Selecting among crystals of space group R3m that contain selenium by longitudinal speed of sound

Which of 10 crystals of space group R3m that contain selenium has a longitudinal speed of sound of 3.50 km/s, within 0.03 km/s? We answer this by calculating the longitudinal speed of sound of one candidate after another with PET-OMAD-S in UPET. Values of volume per atom for all candidates, known from earlier calculations, are collected in the table below.

| candidate | volume per atom (Å³) |
|---|---|
| CdPb3Se3S | 26.111 |
| Zn4Te3Se | 26.576 |
| LiGaSe2 | 22.914 |
| MgHgTeSe | 30.492 |
| CdHgTeSe | 31.373 |
| Cd2Hg2Te3Se | 32.953 |
| NaAsSe2 | 23.047 |
| GePb4TeSe4 | 27.911 |
| MgPbTeSe | 26.868 |
| PtSn3SeS7 | 22.836 |

Among crystals of space group R3m that contain selenium, a larger volume per atom mostly goes with a lower longitudinal speed of sound, according to earlier results. The search uses this trend. We start with Zn4Te3Se, which gives 3.84 km/s. Being above the target, the result calls for a larger volume per atom. The next candidate, MgHgTeSe at 30.492 Å³, gives 3.05 km/s. The linear estimate from the last two results places the target near a volume per atom of 28.261 Å³. The closest remaining candidate is GePb4TeSe4, at 27.911 Å³, which yields 3.07 km/s. This is below the target, so a crystal with a smaller volume per atom is next: MgPbTeSe, with 26.868 Å³. It gives 3.48 km/s. It is the crystal that was looked for, and the search ends here.